### Strain along [1-100] under uniaxial stress as a handle on the volume per atom of CuAu2Sn3 (P-3m1)

Which strain along [1-100] under uniaxial stress gives CuAu2Sn3 (P-3m1) a volume per atom of 21.16 Å³, within 0.01 Å³? Calculations with PBEsol in VASP will tell us. The runs available to us cover -2, -1, 0, +1 and +2 %, and nothing in between.

The first run, at 0 %, gives 21.08 Å³. Here is the reasoning. The value is too low, and stretching a crystal usually gives it more volume. Following that, we pick +1 % and get 21.13 Å³.

A straight line through the last two runs hits the target at about +1.6 %. The nearest available setting is +2 %, and there we get 21.18 Å³. No available setting works. The target of 21.16 Å³ lies between the results for +1 % and +2 %, two neighbouring settings, yet both miss the tolerance. Of the two, +2 % is closest with 21.18 Å³. Drawing a line between them, we would hit the target near +1.6 %.